Aim: find the biaxial strain in the (001) plane at which ZnAlGaO4 (Imma) has a volume per atom of 9.984 Å³, within 0.006 Å³, using PBEsol in VASP. Runs are possible only at -0.5, 0, +0.5 and +1 %.

A first run at 0 % yields 9.942 Å³. Stretching a crystal usually gives it more volume. With the current value too low, the next setting is +0.5 %, which yields 9.986 Å³. That is close enough to the target of 9.984 Å³, and the search stops after two runs. Interpolation between the runs puts exactly 9.984 Å³ at about +0.477 %.